## Matching a set band gap within a group of crystals of three elements

Which of 15 crystals of three elements has a band gap of 3.6 eV, within 0.2 eV? The band gap is calculated with vdW-DF2 in SIESTA, one candidate at a time. Each structure was first relaxed with PBEsol.

The mean atomic mass, already known, is listed for each candidate:

```
candidate	mean atomic mass (u)
MgSnO3 (Pca2_1)	38
LaAlPb (I4_1md)	124
ZrSiO4 (I4_1md)	31
Si6Ge7Sn (R3)	57
Si2GeN4 (Pm)	26
CuAuSb (P4/nmm)	127
Si12SnC3 (P3m1)	31
ZrHfO4 (P2_1/c)	56
Mg5ZnO6 (C2/m)	24
Si6SnC (Pm)	37
Mn2CoPd (P4/mmm)	69
ScPdSb (half-Heusler)	91
BaMn2Si2 (I4/mmm)	61
ZnSiO3 (Imm2)	28
AlIn5As6 (Cm)	88
```

The choice is guided by earlier results for crystals of three elements: a higher mean atomic mass mostly means a smaller band gap. First: Si6SnC, giving 0.0 eV. Too low, hence Mg5ZnO6, with mean atomic mass 24 u, which is lower. It gives 3.9 eV. The last two results, joined by a straight line, point to a mean atomic mass near 25 u. Si2GeN4, at 26 u, comes nearest and gives 3.8 eV. This crystal is therefore the answer, found after three runs.